Biaxial strain in the (001) plane as a handle on the strain normal to the plane of SnO (P4/nmm)

Here's a search for the biaxial strain in the (001) plane at which SnO (P4/nmm) has a strain normal to the plane of 1.0 % (tolerance 0.1 %). All runs are PBE+D3(BJ), done in VASP 6.6.1. Runs are limited to -1.6, -0.8, +0.8 and +1.6 %, and no other settings are available.

The first setting tried is +1.6 %, which gives -1.1 %. As the value is too low and a crystal that is stretched in a plane usually gets thinner across it, the search shifts to -0.8 %. That run gave 0.5 %. A straight-line fit to the last two runs points to about -1.55 %. The nearest setting is -1.6 %, with a result of 1.0 %. This one is inside the tolerance, which ends the search.

Here are all the runs described above, in the order I ran them:

| strain (%) | normal strain (%) |
|---|---|
| 1.6 | -1.1 |
| -0.8 | 0.5 |
| -1.6 | 1.0 |